The goal is an elastic constant C12 of 81.1 GPa, within 5.0 GPa. We test 12 elemental crystals one by one, using EAM in LAMMPS. The mean nearest-neighbour distance of the candidates, from earlier calculations, is listed below.

| candidate | structure | mean nearest-neighbour distance (Å) |
|---|---|---|
| Ag | bcc | 2.84 |
| Ru | hcp | 2.65 |
| Au | hcp | 2.88 |
| Co | fcc | 2.51 |
| Cu | bcc | 2.49 |
| Mg | fcc | 3.18 |
| W | bcc | 2.74 |
| Pd | P6_3/mmc | 2.74 |
| Ag | hcp | 2.88 |
| Zr | hcp | 3.19 |
| Pd | bcc | 2.70 |
| Ti | P6/mmm | 2.73 |

This trend holds for elemental crystals in earlier results: a larger mean nearest-neighbour distance mostly means a lower elastic constant C12. It guides the next choice.

1. We start with Cu. It gives 123.6 GPa.
2. Too high, so a crystal with a larger mean nearest-neighbour distance is tried: Ru, at 2.65 Å, which gives 325.0 GPa.
3. Ru breaks the rule of thumb. Its result lies further from the target. Other factors besides mean nearest-neighbour distance matter. The search continues. Since the value is too high, we try Zr. Its mean nearest-neighbour distance of 3.19 Å is larger. The result is 83.4 GPa.

The result is close enough to 81.1 GPa, so this is the crystal looked for.